### Finding the shear strain between [1-100] and [11-20] that gives SiC (wurtzite) its wanted band gap

Calculations with WC in FLEUR tell us at which shear strain between [1-100] and [11-20] the band gap of SiC (wurtzite) equals 1.956 eV within 0.010 eV. The crystal structures come from an earlier relaxation with r2SCAN. Only the settings 0, +1.5, +3 and +4.5 % are available for a run, and the search stays within them.

A first run at 0 % returns 2.158 eV. The search starts at the end of the available range, but the value there is too high. As a result, every remaining candidate lies on one side, and +3 % comes next. It yields 2.026 eV. The last two runs, joined by a straight line, point to about +4.6 %. At +4.5 %, the nearest available setting, we find 1.956 eV. The search ends here, since the result matches 1.956 eV within the tolerance.